# A target net spin moment per atom in films with (100) faces

Take 9 films with (100) faces. We're looking for a net spin moment per atom of 0.669 μB, to within 0.040 μB. We compute one candidate at a time, with r2SCAN in the unnamed plane-wave code.

Earlier calculations gave the mean nearest-neighbour distance for every candidate. The table lists them.

```json
[
  {"candidate": "MgFeF4(100)", "crystal structure": "Cmmm", "film": "10.0 Å", "mean nearest-neighbour distance (Å)": 1.97},
  {"candidate": "MnGa2Ni4W(100)", "crystal structure": "–", "film": "8 Å, W at the surface", "mean nearest-neighbour distance (Å)": 2.48},
  {"candidate": "Zr3MnCo2B3C3(100)", "crystal structure": "–", "film": "10 Å, Mn at the surface", "mean nearest-neighbour distance (Å)": 1.81},
  {"candidate": "CaRuO3(100)", "crystal structure": "Pnma", "film": "5.5 Å", "mean nearest-neighbour distance (Å)": 1.97},
  {"candidate": "Sr2Fe2Se2OF2(100)", "crystal structure": "I4/mmm", "film": "4.0 Å", "mean nearest-neighbour distance (Å)": 2.31},
  {"candidate": "BaY2NiO5(100)", "crystal structure": "Immm", "film": "3.7 Å", "mean nearest-neighbour distance (Å)": 2.17},
  {"candidate": "Fe2Co3Pt(100)", "crystal structure": "–", "film": "8 Å, Pt at the surface", "mean nearest-neighbour distance (Å)": 2.43},
  {"candidate": "MnGaNi2(100)", "crystal structure": "–", "film": "8 Å, Mn at the surface", "mean nearest-neighbour distance (Å)": 2.47},
  {"candidate": "NiAsO4(100)", "crystal structure": "I4_1md", "film": "9.3 Å", "mean nearest-neighbour distance (Å)": 1.81}
]
```

Here is a useful trend. Among films with (100) faces, when the mean nearest-neighbour distance is larger, the net spin moment per atom is mostly larger too. Earlier results show this. We follow it.

We start with Fe2Co3Pt(100). Its net spin moment per atom comes out at 2.011 μB. Above target. Next is Zr3MnCo2B3C3(100), whose mean nearest-neighbour distance is smaller, at 1.81 Å. We get 0.242 μB. Too low. So next we want a larger mean nearest-neighbour distance. That's MgFeF4(100), at 1.97 Å. It gives 0.667 μB. That is close enough to 0.669 μB. We are done after three runs.